Finding a crystal with a given formation energy among crystals of space group Cm that contain nitrogen

Among 10 crystals of space group Cm that contain nitrogen, which one has a formation energy of -0.222 eV/atom, within 0.030 eV/atom? Calculations with PBE+D3(BJ) in GPAW 26.7.0 check one candidate at a time.

Earlier calculations provide the mean nearest-neighbour distance. The table shows it for each candidate.

<table>
<tr><th>candidate</th><th>mean nearest-neighbour distance (Å)</th></tr>
<tr><td>AsPI4N2</td><td>2.086</td></tr>
<tr><td>AlB5PN5</td><td>1.520</td></tr>
<tr><td>AsPN2Cl4</td><td>1.867</td></tr>
<tr><td>InB5PN5</td><td>1.548</td></tr>
<tr><td>VInN2Cl2</td><td>2.066</td></tr>
<tr><td>Ta2PdBr3N3</td><td>2.148</td></tr>
<tr><td>AsPN2F4</td><td>1.635</td></tr>
<tr><td>NbWN2Cl2</td><td>2.180</td></tr>
<tr><td>MgZn2Si3N6</td><td>1.782</td></tr>
<tr><td>AsPBr4N2</td><td>1.959</td></tr>
</table>

Earlier results for crystals of space group Cm that contain nitrogen show that a larger mean nearest-neighbour distance mostly goes with a higher formation energy. We use this to choose.

1. The calculation for AsPI4N2 comes first. It gives a formation energy of -0.055 eV/atom.
2. Too high. Next is AsPBr4N2, whose mean nearest-neighbour distance is smaller (1.959 Å). The result is -0.204 eV/atom.

This crystal fits. The search stops here.